Screening of crystals that contain carbon for a target mean nearest-neighbour distance

The task is to find, among 12 crystals that contain carbon, one whose mean nearest-neighbour distance equals 2.269 Å within 0.020 Å. Each candidate is calculated in turn with UPET 0.3.1 at the PET-OMat-S level.

For each candidate, the mean atomic mass is available in advance, as shown below.

| candidate | structure | mean atomic mass (u) |
|---|---|---|
| CO2 | Fd-3m | 14.7 |
| HfTi2C2N | I4mm | 52.0 |
| Cr6C5 | C2/m | 33.8 |
| Sn2CO6 | C222 | 38.4 |
| ZrTaCN | R3m | 74.5 |
| Mo2SiC | R-3m | 58.0 |
| WC2 | P6_222 | 69.3 |
| Ta3V2CrC6 | C2/m | 64.1 |
| TaAl5Si2C4 | P-3m1 | 35.0 |
| Si3GeSnC | Cm | 47.9 |
| Nb5C6 | P6_3/mcm | 48.8 |
| ErScC4 | Pmmm | 43.4 |

Among crystals that contain carbon, those with a higher mean atomic mass have mostly been found to have a larger mean nearest-neighbour distance as well. The choice is guided accordingly.

Starting with HfTi2C2N, the result is 2.131 Å. Too low a value calls for a higher mean atomic mass, and Mo2SiC, with 58.0 u, is calculated next, yielding 2.265 Å. The crystal looked for is thus identified, its result matching the target of 2.269 Å.